I want to find the pressure at which the lattice parameter b of ZnGaS2Cl (P2/m) reaches 3.490 Å, within 0.003 Å, using PBE calculations in VASP 6.6.1. For this, I am restricted to runs at 0, 1.5, 3 and 4.5 GPa.

The first run, at 0 GPa, gives 3.514 Å. So far the result is too high. I know that pressure usually shortens the lattice parameters, so the next setting to try was 1.5 GPa. It gave 3.491 Å. Good enough: the result is within tolerance, and I made two runs in total.